The search covers 10 crystals of space group C2/m that contain molybdenum, with the aim of finding a formation energy of -0.4482 eV/atom (tolerance 0.0200 eV/atom). Candidates were calculated one after another with MACE-MPA-0 in MACE 0.3.16. Values of the mean nearest-neighbour distance from earlier calculations are collected below for all candidates.

```
candidate	mean nearest-neighbour distance (Å)
Nb2Mo3	2.7577
W2Mo5	2.7327
NbW4Mo	2.7623
TiTaMo2	2.7136
ZrTi2MoC4	2.1641
CoMo2S4	2.3383
Nb2Mo4N3	2.1017
WMo5N6	2.1675
W2MoSi6	2.6105
ZrTi2MoGe4	2.5795
```

The choice of candidates relied on earlier results for crystals of space group C2/m that contain molybdenum, in which the formation energy is mostly higher where the mean nearest-neighbour distance is larger. Starting with TiTaMo2, the formation energy comes out as -0.0882 eV/atom. The result is too high. The next candidate, CoMo2S4, has a smaller mean nearest-neighbour distance (2.3383 Å) and gives -0.6171 eV/atom. The value lies below the target. ZrTi2MoGe4, whose mean nearest-neighbour distance is larger at 2.5795 Å, was calculated next and gives -0.3359 eV/atom. The search ended without a match. From the results obtained and the selection rule, the target crystal is expected to have a mean nearest-neighbour distance between 2.3383 Å and 2.5795 Å, but none of the untried candidates falls in this interval. The closest value was obtained for ZrTi2MoGe4, at -0.3359 eV/atom.